This section searches 12 crystals that contain silicon for one with an effective electron mass of 0.436 mₑ within 0.030 mₑ. Each candidate's effective electron mass is calculated in turn with PBE, using CP2K. Prior to these calculations, all structures had been relaxed using PBEsol.

The candidates and their band gap, as obtained in earlier calculations, are tabulated below.

| candidate | structure | band gap (eV) |
|---|---|---|
| SiSe2 | P6_222 | 0.9 |
| SiSnN2O | Cc | 2.5 |
| Ge2SiN4 | Pm | 3.0 |
| Hf3SiGe2N8 | Pm | 2.0 |
| HfSi2O6 | C222 | 5.0 |
| Si3Ge3N8 | C2 | 3.0 |
| HfSiGe4N8 | C2/m | 1.0 |
| TiSi3O8 | Immm | 1.7 |
| Na2SiSnCO7 | P2_1/m | 3.3 |
| Ba3NbGa3Si2O14 | P321 | 3.6 |
| Li8SiGeO8 | Amm2 | 4.6 |
| Hf2SiPbO8 | P3m1 | 1.5 |

Previous results show a tendency, within crystals that contain silicon, for a larger band gap to go with a larger effective electron mass. This informs the order in which candidates are examined.

The search starts with HfSiGe4N8, which gives 0.203 mₑ. The value falls short of the target, so the next candidate should have a larger band gap. Hf3SiGe2N8, at 2.0 eV, gives 0.423 mₑ. The result is within tolerance of the target, which identifies this as the crystal sought.